The following runs, performed with PBEsol in VASP, seek the biaxial strain in the (100) plane that brings the mean nearest-neighbour distance of Ba2TaBiO6 (C2/m) to 2.1643 Å, with a tolerance of 0.0008 Å. Calculations are available only at the following settings: -1.5, -1, -0.5 and 0 %.

A first calculation at -1 % returns 2.1587 Å. So far the result is too low. It is known that stretching a crystal usually moves its atoms apart. The search therefore moves to -0.5 %, which yields 2.1638 Å. This lies within the tolerance around the target of 2.1643 Å, and the search ends after two runs.